Matching a wanted formation energy within crystals that contain tin

The aim is to find which of 13 crystals that contain tin has a formation energy of -0.966 eV/atom to within 0.050 eV/atom. Candidates are taken one at a time and calculated with PBE+D3(BJ) in VASP. The candidates and their mean nearest-neighbour distance, as known from earlier calculations, are these:

```
candidate          mean nearest-neighbour distance (Å)
HfSn2Se5S (Cm)                                    2.65
BaHg2SnO5 (P3m1)                                  2.34
GaGeSnSb3Te8 (Pm)                                 2.92
Li2AuSn (F-43m)                                   2.78
GeSnSe4 (P2/m)                                    2.62
TaSn2Se6 (P-3m1)                                  2.68
MoSnSeS3 (Pm)                                     2.50
Zn2CdSnO4 (Imm2)                                  2.07
Zr2TiSnS8 (P2/m)                                  2.51
Sn2TeSe2S (P2/m)                                  2.72
ReSnSe3S (P3m1)                                   2.59
ZnAl2SnO6 (P-3m1)                                 1.90
MgZn2Sn3O6 (Pm)                                   2.03
```

Earlier results suggest a useful rule for crystals that contain tin: those with a larger mean nearest-neighbour distance mostly have a higher formation energy. The search followed this rule.

1. The first candidate is ReSnSe3S, and its formation energy comes out as -0.088 eV/atom.
2. Since the value is too high, the next choice is Zn2CdSnO4, with a smaller mean nearest-neighbour distance of 2.07 Å. Its result is -1.025 eV/atom.
3. Since the value is too low, the next choice is BaHg2SnO5, with a larger mean nearest-neighbour distance of 2.34 Å. Its result is -0.953 eV/atom.

That matches the target of -0.966 eV/atom, and the search stops after three runs.